Here it is shown how the pressure can be found at which the lattice parameter a of NaLaSn2O6 (Fm-3m) equals 7.992 Å to within 0.007 Å. Each run is a calculation with r2SCAN in VASP. For this question, the settings at which runs can be carried out are 0, 2.5, 5 and 10 GPa, and no others.

At 2.5 GPa, the first run gives 8.027 Å. A value that is too high has been obtained. As pressure usually shortens the lattice parameters, the next run is made at 10 GPa. This run yields 7.929 Å.

If a straight line is drawn through the last two results, the target is reached at about 5.2 GPa. The run is made at the nearest available setting, 5 GPa, and gives 7.992 Å. The target is therefore met within the tolerance, and the search ends here after three runs.